### Which biaxial strain in the (0001) plane gives ScAlN2 (P3m1) the right volume per atom

The question here is at which biaxial strain in the (0001) plane the volume per atom of ScAlN2 (P3m1) reaches 11.744 Å³, within 0.020 Å³. We'll answer it with PBEsol calculations in Quantum ESPRESSO. We can only run it at -4.5, -3, -1.5 and 0 %, so those are the settings to pick from.

Our first run is at 0 %, and it comes out at 12.232 Å³. We know that stretching a crystal usually gives it more volume. With the current value too high, the sensible next step is -3 %, and that gives 11.949 Å³. The linear estimate from the last two runs puts the target at about -5.2 %. At -4.5 %, the nearest option, we get 11.750 Å³. This is close enough to 11.744 Å³, within the tolerance, so the search is done after three runs.